**Searching among crystals that contain lead for a chosen minimum direct gap**

The question here is which of 9 crystals that contain lead has a minimum direct gap of 3.42 eV, to within 0.10 eV. I calculated the minimum direct gap of the candidates one after another with PBE, using VASP. Before these calculations, I had relaxed all structures with PBEsol. The candidates and their known mean atomic masses are shown in the table below.

\begin{tabular}{lrr}
\hline
candidate & structure & mean atomic mass (u) \\
\hline
PbSO3 & P2\_1/m & 57.45 \\
Zr2SnPbO6 & P4/mmm & 60.44 \\
Pb3Te2S & I4/mmm & 151.48 \\
SrHf2PbO6 & Fm-3m & 74.78 \\
CdPbSe2 & P3m1 & 119.39 \\
HgPb2S3 & P3m1 & 118.53 \\
CdPbO2 & P2\_1/m & 87.90 \\
Ba2TiPbO6 & Amm2 & 62.57 \\
Ba2ZrPbO6 & Fm-3m & 66.91 \\
\hline
\end{tabular}

The choice of candidates was guided by earlier results for crystals that contain lead, in which a higher mean atomic mass was mostly accompanied by a smaller minimum direct gap.

I began with CdPbSe2 and found a minimum direct gap of 1.60 eV.

Since the result is below the target, the next candidate was Ba2ZrPbO6, with a lower mean atomic mass of 66.91 u. This gave 2.44 eV.

That is too low. Moving to a lower mean atomic mass, I calculated PbSO3, whose mean atomic mass is 57.45 u, and found 3.36 eV.

This crystal is therefore the one I was looking for.